What biaxial strain in the (001) plane puts the volume per atom of RbSr3AsSe2 (P4/mmm) at 34.341 Å³? Within 0.100 Å³ is good enough. We try settings one by one with AM05 in VASP. The choices are -3, -2, -1 and 0 %. Those are the only settings we can run.

At 0 %, the result is 36.351 Å³. That's our starting point. So far the value is too high. We know that stretching a crystal usually gives it more volume. So the next setting is -1 %. It gives 35.698 Å³. Draw a straight line through the last two runs. It hits the target at about -3.1 %. The nearest setting we can use is -3 %. There we get 34.405 Å³. That is close enough to 34.341 Å³. The search is done after three runs.